For Sc2AlGaSiO8 (Cm), we look for the biaxial strain in the (010) plane at which the minimum direct gap comes to 4.29 eV, allowing 0.01 eV either way. We use r2SCAN+D3(BJ) in the unnamed plane-wave code for each calculation. A different method, PBEsol, was used earlier to relax the crystal structures. The available settings are -1, 0, +1 and +2 %, and runs can only be done at these values.

At 0 %, the first calculation gives 4.36 eV. Too high. To see which way the value moves, we need a second run, this time at −1 %. It gives 4.43 eV. Following a straight line through the last two runs, the target should be at about +1.0 %. So we try +1 %, the nearest available setting, and get 4.29 eV. Good, that lies within the tolerance of the target value. The search ends here.